**Screening crystals that contain germanium by effective hole mass**

The task is to find, among 9 crystals that contain germanium, one with an effective hole mass of 0.466 mₑ, to within 0.030 mₑ. Each candidate needs its own PBE calculation in GPAW. A separate rev-vdW-DF2 relaxation fixed the crystal structures before this step. For each candidate we already know the minimum direct gap from previous calculations, as the table shows.

| candidate | structure | minimum direct gap (eV) |
|---|---|---|
| MgGeO2 | Cmc2_1 | 2.378 |
| Ge3SnS4 | Pm | 1.188 |
| Ge2NF | Pmn2_1 | 0.799 |
| Ge2Sb2S5 | P-3m1 | 0.375 |
| GeSnS2 | Pmc2_1 | 1.181 |
| Sc4GeTe7 | P-3m1 | 1.018 |
| Ge3SnSe2S2 | Pm | 1.011 |
| GePSe3 | C2/m | 0.865 |
| Ge3SnI8 | P-6m2 | 2.027 |

For crystals that contain germanium, previous calculations show that minimum direct gap and effective hole mass mostly rise together. A larger minimum direct gap thus points to a larger effective hole mass, and we choose accordingly. You start with Sc4GeTe7, which gives 0.346 mₑ. To raise the value, you take Ge3SnS4, with a larger minimum direct gap (1.188 eV), and obtain 0.447 mₑ. That matches the target of 0.466 mₑ, and the search ends after two runs.